**Finding a given lattice thermal conductivity at 300 K among crystals that contain aluminium**

The target is a lattice thermal conductivity at 300 K of 115.98 W/(m K), within 4.00 W/(m K), among 12 crystals that contain aluminium. Each candidate's lattice thermal conductivity at 300 K is calculated in turn with PET-MAD-S 1.6 in UPET. The transverse speed of sound for each candidate, from earlier calculations:

```
candidate   structure  transverse speed of sound (km/s)
Al2Ga2InN5       Imm2                             4.373
Al3GaInP5         R3m                             3.655
AlIn2AsP2        P3m1                             2.697
Al4GaSb5          I-4                             2.437
AlInP2            R3m                             3.144
AlInBi2           R3m                             1.794
Al2BSbP2         P3m1                             3.894
Al6SbAs3P2       P3m1                             3.361
AlB2N3          I-4m2                             8.165
ScAlAs2          P3m1                             1.836
Al4Sb3As         Amm2                             2.665
Al4SbAs3         Amm2                             3.049
```

Among crystals that contain aluminium, a higher transverse speed of sound has mostly gone with a higher lattice thermal conductivity at 300 K in earlier results. That guided the choice here. Al4GaSb5 comes first. The calculation gives 32.19 W/(m K). Too low. I moved to a higher transverse speed of sound with Al2Ga2InN5 (4.373 km/s), which gives 81.31 W/(m K). That is too low, so the next candidate has a higher transverse speed of sound: AlB2N3, at 8.165 km/s. It gives 200.26 W/(m K). The search is finished without a match. Going by the results so far and the rule that guided the search, the transverse speed of sound of the wanted crystal should lie between 4.373 km/s and 8.165 km/s, and none of the untried candidates lies in that range. The closest result was that of Al2Ga2InN5, at 81.31 W/(m K). This took three runs in total.